# Lattice parameter b of WMoO6 (P2_1/m) as a function of pressure

Calculations with PBE in VASP locate the pressure that brings the lattice parameter b of WMoO6 (P2_1/m) to 5.289 Å, within 0.005 Å. Values exist only at 0, 4, 8 and 12 GPa, with no intermediate settings.

The search starts at 0 GPa, with 5.330 Å. The result is too high, and because pressure usually shortens the lattice parameters, the correction points toward 8 GPa. The run there gives 5.279 Å. As 0 GPa and 8 GPa bracket the target, the intermediate setting 4 GPa is chosen, with 5.306 Å. Neither 4 GPa nor 8 GPa, adjacent among the available settings, gives a result within the tolerance of the target value, although the target of 5.289 Å lies between them. The best available is 8 GPa, at 5.279 Å. The straight line joining the two results meets the target at about 6.5 GPa.